Using CP2K with LDA, we change the pressure for NaH2ClO (Cmcm) until its band gap lies within 0.1 eV of 5.0 eV. Relaxation of the structures had been done earlier, with PBEsol. Runs can be done only at 0, 1.5, 3 and 4.5 GPa.

A first calculation at 0 GPa yields 4.8 eV. An extreme setting was tried first. Its result falls short of the target, which leaves settings on one side only. Next: 1.5 GPa, with 5.0 eV. This meets the target: at 1.5 GPa the value is 5.0 eV.